Finding the thickness of a film with (001) faces that gives BaCO3 (Pnma) a chosen electron affinity

For BaCO3 (Pnma), the question is which thickness of a film with (001) faces brings the electron affinity to 0.849 eV within 0.020 eV. Calculations with PBE+D3 in CP2K 2026.2 were used to find out. The geometries come from an earlier relaxation with LDA. For this part of the report, the only settings that could be modelled were 4.4, 8.9, 13.3 and 17.8 Å.

The search began with a run at 17.8 Å, giving 0.436 eV. The first run used the setting at one end of the available range, and the value it gave was too low. This meant that only the settings on one side of it were left to try, so the next run used 13.3 Å, which gave 0.439 eV.

The last step went the right way but not far enough, so the next run was further on, at 8.9 Å. It gives 0.455 eV. The value moved towards the target without reaching it, so 4.4 Å was tried next and gives 0.844 eV. This is close enough to 0.849 eV to meet the tolerance, and so the search ended.